The biaxial strain in the (001) plane at which the volume per atom of Ta5Ge3 (I4/mcm) comes to 16.471 Å³, within 0.020 Å³, is sought. Calculations were performed with r2SCAN in VASP. No settings other than -1, -0.5, 0, +0.5 and +1 % were considered in the calculations.

The search is started at +0.5 %, where 16.627 Å³ is obtained. The next run used 0 %, which gave 16.530 Å³. This setting was chosen on the side indicated by physics, since stretching a crystal usually gives it more volume and the preceding value was too high. The target is estimated at about −0.30 % by a straight line through the two latest runs. The nearest setting that can be used is −0.5 %, and it gives 16.432 Å³. The closest result, 16.432 Å³, was obtained with −0.5 %, but it lies outside the tolerance, as does the result for the other neighbouring setting. Of the two settings, −0.5 % and 0 %, neither reaches 16.471 Å³, which lies between their results. Linear interpolation gives about −0.30 %.